Finding the strain along [001] under uniaxial stress that gives Sr2HfTiO6 (P4/mmm) a desired density

The question here is at which strain along [001] under uniaxial stress the density of Sr2HfTiO6 (P4/mmm) reaches 6.443 g/cm³, within 0.010 g/cm³. Calculations with PBEsol in VASP are used to answer it. Calculations are available only at the following settings: -1.2, 0, +1.2 and +2.4 %.

The first run, at 0 %, gives 6.464 g/cm³. With the result too high, we can rely on a simple physical fact: stretching a crystal usually lowers its density. The setting that this suggests next is +1.2 %, and it gives 6.416 g/cm³. Between 0 % and +1.2 % the result passes through 6.443 g/cm³, but no available setting lies close enough to it. The best we can offer is 0 %, which gives 6.464 g/cm³. If the results change linearly between the two settings, the target would be met at about +0.5 %.